The aim was to find the strain along [001] under uniaxial stress at which the volume per atom of ZrHfCN (P2/m) reached 12.18 Å³, within 0.01 Å³. Each run was a rev-vdW-DF2 calculation in CP2K. Runs were possible only at -1.5, -1, -0.5 and 0 %.

The search began at 0 %, which gave 12.28 Å³. The last value was too high. The next setting, -1 %, was taken from the side indicated by the fact that stretching a crystal usually gives it more volume, and the run gave 12.21 Å³. From the last two runs, a linear estimate placed the target near -1.43 %. The closest setting that could be used was -1.5 %, where the value was 12.18 Å³. The result matched the target of 12.18 Å³ within the tolerance, and no further runs were made.